Of 15 crystals that contain yttrium, which reaches a mean nearest-neighbour distance of 2.5529 Å (tolerance 0.0500 Å)? Each candidate is calculated in turn with PET-OMat-S in UPET.

Listed below, the mean atomic mass of every candidate, known beforehand.

```
candidate     structure  mean atomic mass (u)
LaYRh2As2          Pmm2                 97.25
YSc3In3N7          I4mm                 47.59
BaY2Zr            P-6m2                101.59
YAlO3              Pnma                 32.78
YAu           CsCl type                142.94
Y2ZnPdSn4        P4/mmm                103.06
YScB2O6             R-3                 25.15
RbYCr2O6         P4/mmm                 37.44
Y2ScAlN4           Pmm2                 38.22
YBi2O4F          P4/mmm                 73.73
YCrGe2             Cmcm                 71.54
Y2Sc2GaIn2N7       Imm2                 47.51
YIr2Si2          I4/mmm                105.90
Y2AlN3               R3                 41.14
Lu3YNi4Sb4        P-43m                111.30
```

Guide for the search: in crystals that contain yttrium, earlier results pair a higher mean atomic mass mostly with a larger mean nearest-neighbour distance.

Run 1: Y2ZnPdSn4. Result 3.1487 Å.

Since the value is above the target, YSc3In3N7 follows, with its lower mean atomic mass of 47.59 u. It gives 2.2736 Å.

A linear estimate through the last two points gives a mean atomic mass of about 65.29 u. Candidate YCrGe2 (71.54 u) is nearest and gives 2.5848 Å.

This crystal is the one sought. Search complete.